We have 14 crystals that contain phosphorus. We want one with a density of states near the Fermi level of 0.67 states/eV per atom, give or take 0.02 states/eV per atom. Each candidate is calculated in turn, using PBE in CP2K 2026.2. The table below lists the volume per atom for each candidate. These values come from earlier calculations.

```
candidate         volume per atom (Å³)
BaFe2AsP (I4mm)                 19.199
AlSbP2Cl2 (P2/m)                23.181
ZrCoP2 (P4/nmm)                 14.391
ScAlP2 (R-3m)                   17.605
YP (rock salt)                  22.824
TaNb3P4 (Pmmm)                  16.301
AlIn3P2N2 (P3m1)                19.675
AlP (rock salt)                 16.341
Zn3P2 (Pn-3m)                   18.719
Ga3Sb2P (P3m1)                  27.107
GaP (NiAs type)                 17.473
In2PN (R3m)                     21.232
In2SbP (P4/mmm)                 25.673
VP (NiAs type)                  13.403
```

Here a rule from crystals that contain phosphorus helps. As the volume per atom goes up, the density of states near the Fermi level mostly goes down in these crystals. We choose accordingly.

1. Our first calculation is for YP. It gives 0.10 states/eV per atom.
2. Since the value is too low, a crystal with a smaller volume per atom is chosen next. This is VP, with 13.403 Å³, and it gives 0.66 states/eV per atom.

That is our crystal. In total we made two runs.